My aim is a crystal among 14 crystals that contain aluminium with a minimum direct gap of 4.24 eV, give or take 0.20 eV. I run GLLB-SC calculations in GPAW for one candidate after another. I did not relax the structures in this step. They come from an earlier relaxation with PBEsol.

The candidates are listed below with their known values of mean atomic mass.

| candidate | structure | mean atomic mass (u) |
|---|---|---|
| ScAl3O6 | P-3m1 | 22.19 |
| Sc4AlN5 | I4/m | 27.68 |
| TaAlO4 | P2/c | 45.32 |
| Al5GaP6 | Cm | 32.54 |
| AlGa2Sb3 | Imm2 | 88.62 |
| AlInSbAs | R3m | 84.62 |
| AlGaO3 | R-3 | 28.94 |
| Sc3AlN4 | C2/m | 27.23 |
| KAlSiO4 | P6_3 | 22.59 |
| AlGa2P3 | P3m1 | 43.23 |
| YScAlN3 | Imm2 | 33.81 |
| GaAlN2 | P4/mmm | 31.18 |
| Al4Sb3As | Cm | 68.52 |
| Al4GeO8 | C2/m | 23.73 |

Earlier results for crystals that contain aluminium indicate that the minimum direct gap tends to be smaller when the mean atomic mass is higher, so I chose candidates with this in mind.

I started with Sc3AlN4. Its minimum direct gap comes out as 2.60 eV. The value is below the target. I therefore chose ScAl3O6, with its lower mean atomic mass of 22.19 u, and got 7.18 eV. A straight line through the last two results puts the target at a mean atomic mass of about 25.43 u. Of the remaining candidates, Al4GeO8 comes nearest (23.73 u), and it gives 6.88 eV. After three runs, I have not found the crystal I was looking for. From the results so far and the rule behind the search, it should have a mean atomic mass between 23.73 u and 27.23 u, but none of the candidates I have not yet tried falls in that range. The closest result was that of Sc3AlN4, at 2.60 eV.